## Picking one of the crystals of space group R-3m that contain nickel by its longitudinal speed of sound

We have 15 crystals of space group R-3m that contain nickel. We want one with a longitudinal speed of sound of 5.408 km/s, give or take 0.060 km/s. Each candidate is calculated separately with EAM in LAMMPS.

One thing is known in advance: the mean atomic mass. This table gives it for each candidate.

```
candidate  mean atomic mass (u)
Fe2CoNi                   57.33
NiCu2Pt                   95.22
Co2NiPd                   70.74
NiAgPt2                  139.18
Ni3Au                     93.26
Zr2Co3Ni                  69.66
Ni6Pt                     78.18
AlNi                      42.84
CoNi2Pt                   92.85
Fe4Ni                     56.41
Fe2NiPt                   91.37
Ni5Cu3                    60.51
Fe4Ni3                    57.07
CoNiPt2                  126.95
NiAg                      83.28
```

Earlier results give us a hint for crystals of space group R-3m that contain nickel. Those with a higher mean atomic mass mostly have a lower longitudinal speed of sound. We let this guide the choice.

Take Co2NiPd first. It gives 5.003 km/s.

The value is below the target. Next comes a crystal with a lower mean atomic mass: Fe4Ni, at 56.41 u. Its result is 5.619 km/s.

A linear estimate from the last two points says the mean atomic mass should be about 61.32 u. The closest remaining candidate is Ni5Cu3, with 60.51 u. Its result is 5.446 km/s.

That result falls inside the tolerance. The search ends here with this crystal, after three runs.